**Searching among films with (010) faces for a given work function**

The question is which of 9 films with (010) faces has a work function of 4.469 eV to within 0.050 eV. The work function is obtained candidate by candidate from AM05 calculations in SIESTA 5.4.2.

Each candidate has already had its mean nearest-neighbour distance calculated, and these earlier results are summarised below.

| candidate | crystal structure | film | mean nearest-neighbour distance (Å) |
|---|---|---|---|
| NiCu2Sn(010) | P2_1/m | 4.3 Å | 2.512 |
| Ag3O4(010) | – | 9 Å, O at the surface | 2.031 |
| MgZn3O4(010) | Amm2 | 3.9 Å | 1.914 |
| TaNb(010) | Cmme | 7.0 Å | 2.781 |
| TiMoSi2(010) | – | 8 Å, Mo at the surface | 2.640 |
| NiSi(010) | Pmmn | 4.9 Å | 2.306 |
| PtSi(010) | Pnma | 5.5 Å | 2.387 |
| TiTaSi2(010) | – | 8 Å, Ta at the surface | 2.641 |
| HfTiSi2(010) | – | 8 Å, Hf at the surface | 2.643 |

For films with (010) faces, earlier results indicate that the mean nearest-neighbour distance and the work function mostly move in opposite directions, with a larger mean nearest-neighbour distance going with a smaller work function. We let this guide the search.

PtSi(010) is calculated first, and its work function is 4.748 eV. The result is too high, so we pick TiMoSi2(010), which has a larger mean nearest-neighbour distance of 2.640 Å. Its calculation gives 3.957 eV. On a straight line through the last two points, the target corresponds to a mean nearest-neighbour distance of about 2.476 Å. We therefore take NiCu2Sn(010), whose mean nearest-neighbour distance of 2.512 Å is the closest left, and obtain 4.445 eV. The search is thus finished after three runs, since this crystal is the one we set out to find.